The band gap of MgSnO3 (R-3) is to be brought to 2.948 eV, within 0.008 eV, by choosing the biaxial strain in the (0001) plane. Each run is a revPBE calculation in FLEUR MaX-R8.1. All structures were first relaxed using PBEsol. We may carry out runs at -1.5, -1, -0.5 and 0 % and at no intermediate or additional settings.

Starting at 0 %, the calculation gives 2.891 eV. Since the first run was already at an end of the range and came out too low, all remaining settings lie on one side. −0.5 % is next and gives 2.947 eV. This falls within the tolerance, which ends the search.